Adjusting pressure to reach a target change in volume per atom in AgInTe2 (I-42d)

For AgInTe2 (I-42d), we look for the pressure that gives a change in volume per atom of -2.279 % within 0.300 %. The change in volume per atom is calculated with PBEsol, using VASP. The available settings are 1, 2, 3 and 4 GPa. Values between them cannot be run.

We start at 4 GPa. The result is -7.166 %. The result of the first run, made at the edge of the range of settings, was below the target. This leaves settings on one side only. Of these, 2 GPa is run next, with the result -3.971 %.

A straight line through the last two runs reaches the target at about 0.9 GPa. The nearest available setting is 1 GPa, and it gives -2.104 %. This result is within the tolerance, and the search ends after three runs.

The following table summarizes every run above, listed in the sequence in which it was done.

| pressure (GPa) | change in volume (%) |
|---|---|
| 4 | -7.166 |
| 2 | -3.971 |
| 1 | -2.104 |